A target transverse speed of sound among crystals of space group F-43m

The question: which of 9 crystals of space group F-43m has a transverse speed of sound of 1.775 km/s, within 0.040 km/s? We calculate the transverse speed of sound with PBEsol in SIESTA, one candidate at a time.

Here are the candidates with their known mean atomic mass:

| candidate | mean atomic mass (u) |
|---|---|
| KNaGeF6 | 27.63 |
| MgZnGa4O8 | 35.47 |
| LiInPtSn | 108.89 |
| KMg2Ga | 39.36 |
| KGaIn2 | 84.62 |
| CsKPdF6 | 43.60 |
| Y4MgZnS8 | 50.13 |
| MgIn4HgS8 | 67.19 |
| RbKWCl6 | 57.90 |

Earlier results give a guide for crystals of space group F-43m: when the mean atomic mass is higher, the transverse speed of sound is mostly lower. First up is KGaIn2, with a transverse speed of sound of 0.730 km/s. Too low, so we move to a lower mean atomic mass and try Y4MgZnS8 (50.13 u), which gives 2.597 km/s. Drawing a straight line through the two latest results, we expect the target near a mean atomic mass of 65.32 u. We take MgIn4HgS8 (67.19 u) and get 2.107 km/s. Let's close this search. Our rule and the runs so far tell us the right crystal should sit between 67.19 u and 84.62 u in mean atomic mass. There is no remaining candidate in that interval. Of everything we computed, MgIn4HgS8 came closest, with 2.107 km/s.